The aim is to find the pressure at which the lattice parameter a of CuSbF4 (Cmmm) reaches 6.940 Å, within 0.020 Å. Calculations with PBEsol in GPAW 26.7.0 answer this. The available runs cover the settings 0, 3, 6 and 12 GPa. No other setting can be run.

A first calculation is made at 6 GPa. It yields 6.745 Å. The value obtained so far was too low. It is known that pressure usually shortens the lattice parameters. The next run therefore used 3 GPa, on the side this points to. It gave 6.846 Å. A linear estimate from the last two results points to about 0.2 GPa. The run at 0 GPa, the closest available setting, gives 6.941 Å. With this result, the target of 6.940 Å is met within the tolerance. The search is complete.